We search among 10 films that contain oxygen for one with an electron affinity of 1.3 eV within 0.1 eV, computing one candidate after the other with PBE in SIESTA.

From earlier calculations we already know the mean nearest-neighbour distance of every candidate. The table collects these values.

```
candidate         crystal structure                    film  mean nearest-neighbour distance (Å)
HfSiO4(110)                   F-43m                   8.7 Å                                 1.69
Mg2CdO3(110)                 I4/mmm                   6.7 Å                                 2.15
HfO2(001)                  I4_1/amd                  13.2 Å                                 2.07
Sr2ZrHfO6(001)               P2_1/c                   8.8 Å                                 2.12
ZnO(001)                  rock salt                  10.8 Å                                 2.14
Ta2ZnO6(001)                     C2                   5.8 Å                                 1.87
SiO2(0001)                   P3_121                  12.7 Å                                 1.62
TiO2(001)                  P4_2/mnm                   5.9 Å                                 1.80
Sr2SO(11-20)                   R-3m                   7.8 Å                                 2.51
LaInCu2O4(11-20)                  –  8 Å, In at the surface                                 1.94
```

Earlier results for films that contain oxygen show that those with a larger mean nearest-neighbour distance mostly have a smaller electron affinity. We use this to guide the choice.

1. HfO2(001) comes first. Its electron affinity is 2.2 eV.
2. The value lies above the target, so the next candidate has a larger mean nearest-neighbour distance: Mg2CdO3(110) at 2.15 Å, giving 3.1 eV.
3. This result for Mg2CdO3(110) departs from the target despite its mean nearest-neighbour distance, so the rule of thumb has limits. The search goes on. We need a larger mean nearest-neighbour distance and take Sr2SO(11-20), with 2.51 Å. It returns 1.3 eV.

This meets the target 1.3 eV, so this crystal is the one we look for. The search ends after three runs.